## Finding the biaxial strain in the (001) plane that gives CoPt3Si3Ge (Pm) a chosen density

Which biaxial strain in the (001) plane gives CoPt3Si3Ge (Pm) a density of 11.812 g/cm³, within 0.009 g/cm³? Calculations with PBEsol, carried out in VASP, settle this. Runs can be carried out at -1.5, -1, -0.5 and 0 %, and at no other setting.

At 0 %, the first calculation gives 11.633 g/cm³. So far the value is too low. The relevant fact is that stretching a crystal usually lowers its density. Accordingly, −1 % is tried next. Its result is 11.750 g/cm³. The last two runs define a straight line that meets the target at roughly −1.53 %. The setting −1.5 % lies closest to this. It gives 11.808 g/cm³. This meets the target of 11.812 g/cm³ within the tolerance. Three runs were needed in total.

For reference, the runs are listed below. The order follows the sequence of the calculations.

| strain (%) | density (g/cm³) |
|---|---|
| 0 | 11.633 |
| −1 | 11.750 |
| −1.5 | 11.808 |